Which of 14 crystals that contain lead has a longitudinal speed of sound of 4.7 km/s, within 0.1 km/s, is determined by calculating the longitudinal speed of sound for one candidate at a time with PBE in GPAW. Listed below is the volume per atom of every candidate, as known from earlier calculations.

```json
[
  {"candidate": "Pb4Se3S (Pm-3m)", "volume per atom (Å³)": 29.273},
  {"candidate": "La2TiPbO6 (R-3)", "volume per atom (Å³)": 15.391},
  {"candidate": "Sr2HfPbO6 (Fm-3m)", "volume per atom (Å³)": 14.907},
  {"candidate": "Ba2TiPbO6 (Fm-3m)", "volume per atom (Å³)": 14.553},
  {"candidate": "CaPbF4 (R-3m)", "volume per atom (Å³)": 15.955},
  {"candidate": "SrSn2PbO6 (Fm-3m)", "volume per atom (Å³)": 13.866},
  {"candidate": "Cs2GePbI6 (P4/m)", "volume per atom (Å³)": 47.133},
  {"candidate": "Sr2TiPbO6 (P4mm)", "volume per atom (Å³)": 14.389},
  {"candidate": "Pb3SeS2 (P-3m1)", "volume per atom (Å³)": 27.933},
  {"candidate": "SrPb3Te4 (Pm-3m)", "volume per atom (Å³)": 35.985},
  {"candidate": "ZrTiPb2O6 (P4/mmm)", "volume per atom (Å³)": 13.587},
  {"candidate": "GePbSe2 (P4/mmm)", "volume per atom (Å³)": 26.622},
  {"candidate": "CaPb3Se4 (Pm-3m)", "volume per atom (Å³)": 29.174},
  {"candidate": "BaSrPb6 (Fm-3m)", "volume per atom (Å³)": 33.037}
]
```

The choice is guided by earlier results for crystals that contain lead, in which a larger volume per atom mostly came with a lower longitudinal speed of sound.

1. A value of 5.9 km/s is calculated for the first candidate, SrSn2PbO6.
2. With the result too high, GePbSe2 is calculated next, as its volume per atom of 26.622 Å³ is larger. The value obtained is 3.7 km/s.
3. As the last value lies below the target, CaPbF4, with a smaller volume per atom of 15.955 Å³, follows. It yields 4.3 km/s.
4. With the result too low, Sr2TiPbO6 is calculated next, as its volume per atom of 14.389 Å³ is smaller. The value obtained is 4.9 km/s.
5. As the last value lies above the target, La2TiPbO6, with a larger volume per atom of 15.391 Å³, follows. It yields 4.7 km/s.

This is the crystal that was looked for. The search is concluded after five runs.